The aim is to find the share of Mg replaced by Ca at which the mean nearest-neighbour distance of Mg4CdO5 (Immm) equals 2.1996 Å, within a tolerance of 0.0100 Å. The calculations use PBEsol in VASP. The set of settings at which calculations were possible is limited to 0, 25, 50, 75 and 100 %.

Calculated at 0 %, the value is 2.1020 Å. A value that is too low at an extreme setting leaves only one direction open. Accordingly, 25 % was examined next, and it gave 2.1651 Å. On a linear estimate from the last two points, the target should be reached at roughly 39 %. At 50 %, the nearest setting available, the calculation gives 2.1987 Å. This lies within the tolerance around the target of 2.1996 Å, and the search ends after three runs.